## Adjusting the pressure to set the band gap of CsRbSn2Cl6 (P4/mmm)

Calculations with vdW-DF-cx in SIESTA 5.4.2 were made to find at which pressure the band gap of CsRbSn2Cl6 (P4/mmm) would come to 0.24 eV, with a tolerance of 0.03 eV. The calculations started from structures that had already been relaxed with PBEsol. No settings other than 0, 1, 2 and 4 GPa could be used for the runs.

The value obtained in the first run, at 0 GPa, was 0.64 eV. The first run used the extreme setting at one end of the available range, and its value was already too high. Only settings on one side of it could therefore bring the value down, and the next run used 2 GPa, which gave 0.23 eV. The result was therefore close enough to the target of 0.24 eV, and no further runs were made.